### Locating a prescribed volume per atom among crystals that contain selenium

Task: among 11 crystals that contain selenium, find one with a volume per atom of 27.3 Å³ (tolerance 0.7 Å³). Method: r2SCAN, in VASP 6.6.1, one candidate per run.

Known in advance, the mean atomic mass of every candidate:

```
candidate              mean atomic mass (u)
SrSe (CsCl type)                       83.3
Ga2CuAgSe4 (P1)                        78.3
CsNaSe (half-Heusler)                  78.3
MgZnCd3Te4Se (C222)                   101.6
Na2Se (antifluorite)                   41.7
Cs4SeS (R-3m)                         107.1
Zn5SeS4 (I-4m2)                        53.4
BeCd2Te2Se (I-4m2)                     94.7
Na3BSe3 (C2/c)                         45.2
Mg5Te3Se2 (Cm)                         66.2
Mg3TeSeS (P3m1)                        51.9
```

The choice is guided by earlier results for crystals that contain selenium, in which those with a higher mean atomic mass mostly also have a larger volume per atom.

Run 1, Na2Se: 26.0 Å³.

Too low. Next candidate, higher in mean atomic mass: Mg3TeSeS (51.9 u), with 27.2 Å³.

The result matches the target 27.3 Å³, so this is the crystal looked for. The search stops after two runs.